A volume per atom of 19.64 Å³, within 0.02 Å³, was sought for KCuO (I4/mmm) by varying the strain along [001] under uniaxial stress. All runs were performed with r2SCAN in the unnamed plane-wave code. Runs are restricted to the settings -0.8, 0, +0.8 and +1.6 %.

A first run was made at 0 % and gave 19.54 Å³. The result up to this point was too low. This, together with the fact that stretching a crystal usually gives it more volume, led to +0.8 % being calculated next, and 19.65 Å³ was obtained. This lies within the tolerance, and the search was ended after two runs. By interpolation between the runs, a value of exactly 19.64 Å³ would be reached at about +0.727 %.